Target: a density of states near the Fermi level of 0.43 states/eV per atom, within 0.02 states/eV per atom. Candidates: 11 crystals that contain tantalum. Each is calculated in turn with r2SCAN, using VASP.

Known mean nearest-neighbour distances of the candidates, from earlier calculations:

```
candidate   structure  mean nearest-neighbour distance (Å)
HfTaMoC3         P3m1                                 2.23
TaNbGe4          F222                                 2.62
TaAg2          P6_422                                 2.80
HfTaZnPt         P4mm                                 2.81
ScTaCdAs         Pmmn                                 2.62
TaW2Si3            Cm                                 2.54
TaPt5            C2/m                                 2.74
TiTaNbC3         P3m1                                 2.21
HfTa3Al2C2       P3m1                                 2.36
TaWSiC           Pmm2                                 2.31
TiTa2Ru3       P4/mmm                                 2.70
```

In earlier results for crystals that contain tantalum, mean nearest-neighbour distances and densities of states near the Fermi level mostly rise together. A larger mean nearest-neighbour distance thus suggests a higher density of states near the Fermi level.

First candidate: ScTaCdAs, with 0.56 states/eV per atom. Since the value is too high, the next candidate has a smaller mean nearest-neighbour distance: TaW2Si3, with 2.54 Å. Result: 0.44 states/eV per atom. That is the crystal we were looking for, found after two runs.